Runs with MACE-MPA-0+D3(BJ) in MACE are used to locate the strain along [0001] under uniaxial stress at which the volume per atom of Ga5InAs6 (P3m1) equals 23.509 Å³, within 0.020 Å³. Settings that can be run are limited to -3, -2, -1 and 0 %.

Run 1, at 0 %, gives 23.876 Å³. So far the value is too high. The next run uses −2 %, chosen because stretching a crystal usually gives it more volume. It gives 23.619 Å³. Straight-line estimate: −2.9 %. Next run at the nearest available setting, −3 %. Result 23.496 Å³. That meets the target 23.509 Å³ within tolerance. Search stopped after three runs.

All runs described above are listed below in the order they were made.

```
strain (%)	volume per atom (Å³)
0	23.876
-2	23.619
-3	23.496
```